We screened 11 films with (010) faces that contain sulfur for an ionisation energy of 5.334 eV, within 0.060 eV, by calculating one candidate at a time with PBEsol in the unnamed plane-wave code. For each candidate, the mean nearest-neighbour distance had been obtained in earlier calculations. These values are shown below.

| candidate | crystal structure | film | mean nearest-neighbour distance (Å) |
|---|---|---|---|
| Mg6Se5S(010) | C2/m | 11.5 Å | 2.5897 |
| Zn5TeSe2S2(010) | Imm2 | 4.0 Å | 2.3236 |
| Sc2TeS2(010) | Immm | 12.6 Å | 2.5610 |
| ZnCd2Hg3Te3S3(010) | Cm | 13.0 Å | 2.5036 |
| SrSnS3(010) | Pnma | 5.8 Å | 2.5232 |
| Bi2Sb2Te5S(010) | Cm | 4.3 Å | 2.7058 |
| CaZrS3(010) | Pnma | 3.7 Å | 2.4463 |
| PdSeS(010) | Pca2_1 | 5.7 Å | 2.2675 |
| Ge3Sn3Te3SeS2(010) | Cm | 18.6 Å | 2.6661 |
| Ga2In2Te5S(010) | Cm | 4.2 Å | 2.5520 |
| Pb7Se2S5(010) | C2/m | 8.5 Å | 2.7389 |

Among films with (010) faces that contain sulfur, a larger mean nearest-neighbour distance had mostly gone with a lower ionisation energy in earlier results, and this was used to select the next candidate.

1. First, 4.604 eV was obtained for Ge3Sn3Te3SeS2(010).
2. The result fell short of the target, so a candidate with a smaller mean nearest-neighbour distance was calculated next. For CaZrS3(010), with 2.4463 Å, the result was 6.204 eV.
3. Drawing a straight line through the last two results gave an estimated mean nearest-neighbour distance of about 2.5658 Å. The closest remaining candidate was Sc2TeS2(010), with 2.5610 Å, which gave 5.298 eV.

The search among crystals ended here, as this candidate matched the target within the tolerance.